**CsSrH3 (cubic perovskite): volume per atom against strain along [001] under uniaxial stress**

Calculations with PET-OMat-S in UPET are used to find a suitable strain along [001] under uniaxial stress for CsSrH3 (cubic perovskite). The target is a volume per atom of 23.62 Å³. The tolerance is 0.03 Å³. Only the settings -1, 0, +1 and +2 % are available for runs.

Run one uses 0 %. It yields 23.34 Å³. The current value is too low. It is known that stretching a crystal usually gives it more volume. The search therefore moves to +2 %, which gives 23.69 Å³. The target lies between the results at 0 % and +2 %. The next run is at +1 %, between these two settings. It gives 23.52 Å³. Between +1 % and +2 % there is no further setting to try. The target of 23.62 Å³ falls between their two results, but both miss the tolerance. The best available setting is +2 %, which gives 23.69 Å³. A linear estimate puts the target at roughly +1.6 %.